## How the biaxial strain in the (001) plane sets the density of GeO2 (rutile)

We set out to find which biaxial strain in the (001) plane gives GeO2 (rutile) a density of 6.015 g/cm³, within 0.006 g/cm³, by calculating with PBEsol in VASP. The choice is limited, as the calculations can be carried out only at 0, +0.5, +1 and +1.5 %.

The opening run is made at 0 % and returns 6.144 g/cm³. So far the value is too high. Since stretching a crystal usually lowers its density, the next setting to try is +0.5 %, which gives 6.102 g/cm³.

A linear estimate from the last two runs points to roughly +1.54 %, so the next run is at +1.5 %, the nearest available, giving 6.017 g/cm³. That lies within the tolerance, and no further runs are needed.